**Matching a required formation energy within crystals with the Heusler structure that contain mercury**

The search covers 9 crystals with the Heusler structure that contain mercury. Target: a formation energy of -0.2417 eV/atom, tolerance 0.0300 eV/atom. Each candidate is calculated separately with MACE-MPA-0 in MACE.

Known mean nearest-neighbour distances of the candidates, from earlier calculations, are as follows.

```
candidate,mean nearest-neighbour distance (Å)
Ti2CdHg,2.911
Ni2HgGe,2.662
ZrCu2Hg,2.780
CdFe2Hg,2.780
CdCo2Hg,2.728
TiHgPt2,2.819
AgAuHg2,2.976
LuMgHg2,3.073
Mn2CdHg,2.855
```

Earlier results for crystals with the Heusler structure that contain mercury show that a larger mean nearest-neighbour distance mostly goes with a lower formation energy. This guides the choice among crystals with the Heusler structure that contain mercury. The first candidate is CdCo2Hg, with a formation energy of 0.4456 eV/atom. The result is above the target, so the next candidate has a larger mean nearest-neighbour distance: AgAuHg2, at 2.976 Å. It gives 0.0945 eV/atom. The last value is too high. Moving to a larger mean nearest-neighbour distance, the next candidate is LuMgHg2, with 3.073 Å. It gives -0.4168 eV/atom. Search closed without a match. The results so far and the search rule place the wanted crystal at a mean nearest-neighbour distance between 2.976 Å and 3.073 Å. None of the untried candidates falls in that interval. Closest result: LuMgHg2, at -0.4168 eV/atom.